We have 12 crystals that contain tellurium and want one with a formation energy of -0.290 eV/atom, give or take 0.020 eV/atom. The formation energy is calculated with optB88-vdW, using CP2K, for one crystal at a time.

To guide the search we use the mean atomic mass, already known for each candidate and listed below.

\begin{tabular}{lrr}
\hline
candidate & structure & mean atomic mass (u) \\
\hline
GeSn2Te2Se & P-3m1 & 107.4 \\
W3Te5Se & Cm & 140.9 \\
Sc2GeSnTe5 & R3m & 102.1 \\
Mo4TeSe7 & Cm & 88.7 \\
Ge2SbAsTe5 & P3m1 & 108.9 \\
PtPbTeSe & P4/mmm & 152.2 \\
HgSnTeSe & R3m & 131.5 \\
ReWTe2Se2 & P3m1 & 130.5 \\
Ge2Sb2Te5 & P-3m1 & 114.1 \\
MoTeS & P6\_3mc & 85.2 \\
Ge2Sb2Te5 & Cm & 114.1 \\
Re4Te7S & Cm & 139.2 \\
\hline
\end{tabular}

The search is guided by a trend seen in earlier results for crystals that contain tellurium, where a higher mean atomic mass mostly goes with a higher formation energy.

We begin with Ge2Sb2Te5 (P-3m1), which gives -0.120 eV/atom. That is too high, so we turn to a crystal with a lower mean atomic mass: Sc2GeSnTe5, with 102.1 u. It gives -0.766 eV/atom. The linear estimate gives a mean atomic mass of about 110.9 u. The nearest candidate left is Ge2SbAsTe5, whose mean atomic mass is 108.9 u, and its result is -0.094 eV/atom. A straight line through the last two results puts the target at a mean atomic mass of about 106.9 u. Of the candidates left, GeSn2Te2Se comes nearest, with 107.4 u, and it gives -0.293 eV/atom. So this crystal fits the target within the tolerance, and we stop here.